# Adjusting share of Sr replaced by Ba to reach a given band gap in Sr2ZrO4 (I4/mmm)

For Sr2ZrO4 (I4/mmm), the share of Sr replaced by Ba giving a band gap of 5.03 eV, within 0.01 eV, is located through HSE06@PBE calculations in GPAW. Structural relaxation was done separately, with r2SCAN, before these runs. Runs are possible only at 0, 25, 50, 75 and 100 %.

At 0 %, the result is 5.13 eV.

The first run already used a setting at the end of the range, and its value came out too high. That leaves only the settings on one side of it, so the next run uses 25 %. It gives 5.11 eV.

The last step went the right way but not far enough. The next run, at 75 %, gives 5.05 eV.

A straight line through the last two runs reaches the target near 92 %. The nearest available setting, 100 %, gives 4.99 eV.

Look at 75 % and 100 %. No other setting lies between them. The target of 5.03 eV falls between their results. But both results miss the tolerance. So the search ends with 75 % as the closest, at 5.05 eV. Drawing a straight line between the two results gives about 83 %.

Below, the runs appear in the order in which they were made, with their results.

| share replaced (%) | band gap (eV) |
|---|---|
| 0 | 5.13 |
| 25 | 5.11 |
| 75 | 5.05 |
| 100 | 4.99 |